The strain along [100] under uniaxial stress is varied until the calculated uniaxial stress of ThGeSe (I4/mmm) comes within 0.30 GPa of -2.54 GPa. All runs use PET-OMat-S in UPET. No settings other than -2.4, -1.2, +1.2 and +2.4 % are accessible to calculation.

The search begins at -1.2 %, where the result is -1.67 GPa.

At this stage the result was too high. It is known that more stretching needs more tensile stress. Accordingly, the search moved to -2.4 %, where the calculated value was -3.38 GPa. The search ended without a matching setting. The results for -2.4 % and -1.2 %, adjacent among the available settings, bracket the target of -2.54 GPa, yet both lie outside the tolerance. The nearest result, -3.38 GPa, belongs to -2.4 %, and a straight line between the two results reaches the target at approximately -1.8 %.